**Finding the thickness of a film with (100) faces that gives Zr2Au (I4/mmm) a chosen work function**

We want to find the thickness of a film with (100) faces at which Zr2Au (I4/mmm) has a work function of 3.383 eV, give or take 0.008 eV. To get there we run r2SCAN calculations in the unnamed plane-wave code. Keep in mind that runs are possible only at 5, 6.6, 8.3 and 9.9 Å, and at no other setting.

The first run is at 6.6 Å, and it gives 3.443 eV. That is too high, and from one run we can't tell which way to go. So we try 5 Å as well, which gives 3.611 eV. That made things worse, which tells us to go the other way. At 9.9 Å we get 3.381 eV. That falls within the tolerance, so we are done.